The pressure needed for a target change in volume per atom in AlRh (CsCl type)

For AlRh (CsCl type) we search for the pressure that gives a change in volume per atom of -1.13 % within 0.10 %. Each run is an LDA calculation in Quantum ESPRESSO. Calculations can be done at 2.5, 5, 7.5 and 10 GPa, and at no other setting.

Our first setting is 10 GPa. It gives -3.96 %. The first run sat at one end of the available range and came out too low, so only settings on one side remain. The next run uses 5 GPa and gives -2.09 %. The linear estimate from the two latest results is about 2.4 GPa. At 2.5 GPa, the nearest available setting, the result is -1.07 %. This is close enough to the target of -1.13 %, and the search stops after three runs.